The question here is which share of S replaced by Se brings the density of SnS2 (Fd-3m) to 4.929 g/cm³, within 0.070 g/cm³. We answer it with PET-OMat-S calculations in UPET 0.3.1. Only 0, 12.5, 50, 87.5 and 100 % are available as settings for the runs.

At 100 %, the first calculation comes out at 5.505 g/cm³. The opening run sat at one end of the range of settings, and its value was too high. With only one direction left to explore, we move to 50 %, which produces 4.883 g/cm³.

That is close enough, and the search ends. Interpolated between the runs, the precise point for 4.929 g/cm³ lies near 53.7 %.